Using r2SCAN in VASP 6.6.1, the density of WMoAs2P2 (Cm) is calculated at several values of the biaxial strain in the (010) plane until it comes to 8.41 g/cm³, within 0.01 g/cm³. Only the following settings can be run: 0, +0.75, +1.5 and +2.25 %.

At +0.75 % the result is 8.49 g/cm³.

Current value: too high. Because stretching a crystal usually lowers its density, the search moves toward +2.25 %. Result: 8.32 g/cm³.

From the last two results, a straight line meets the target at roughly +1.46 %. The run at +1.5 %, the closest available, gives 8.41 g/cm³.

This is within the tolerance, so the search stops here.